Which of 10 films with (100) faces that contain nitrogen has an ionisation energy of 5.5 eV, within 0.1 eV? We calculate the ionisation energy for one candidate at a time, with r2SCAN in VASP 6.6.1. Earlier calculations give the mean nearest-neighbour distance of each candidate. The table lists them.

| candidate | crystal structure | film | mean nearest-neighbour distance (Å) |
|---|---|---|---|
| Ga5P4N(100) | Imm2 | 5.6 Å | 2.1688 |
| Ca2ZnN2(100) | I4/mmm | 3.6 Å | 1.9788 |
| ZrBN2Cl(100) | I-4m2 | 7.8 Å | 1.7333 |
| In2AsN(100) | Pmn2_1 | 7.8 Å | 2.2299 |
| GaAlN2(100) | Pca2_1 | 5.4 Å | 1.8066 |
| NaNO2(100) | Imm2 | 5.3 Å | 1.5427 |
| La2BiN(100) | P4/nmm | 4.8 Å | 2.4820 |
| TaNO(100) | P2_1/c | 4.9 Å | 1.9542 |
| Au4IN(100) | I-4m2 | 7.2 Å | 2.1737 |
| CsCSN(100) | Pnma | 8.2 Å | 1.7950 |

The choice follows a trend seen in earlier results for films with (100) faces that contain nitrogen. In these crystals, the ionisation energy mostly falls as the mean nearest-neighbour distance rises. A larger mean nearest-neighbour distance usually means a lower ionisation energy. The first candidate is In2AsN(100). Its ionisation energy comes out at 5.3 eV. Too low. Au4IN(100) has a smaller mean nearest-neighbour distance, namely 2.1737 Å, so it comes next. It gives 4.6 eV. The rule of thumb fails for Au4IN(100). Its result lies further off. Clearly the mean nearest-neighbour distance is not the only factor, so the search goes on. To bring the value up, we need a smaller mean nearest-neighbour distance. Ca2ZnN2(100) has 1.9788 Å and gives 1.9 eV. Against expectation, Ca2ZnN2(100) moved the value away from the target. The mean nearest-neighbour distance is only part of the story. We keep looking. To bring the value up, we need a smaller mean nearest-neighbour distance. NaNO2(100) has 1.5427 Å and gives 5.6 eV. That matches the target of 5.5 eV. The search ends here, after four runs.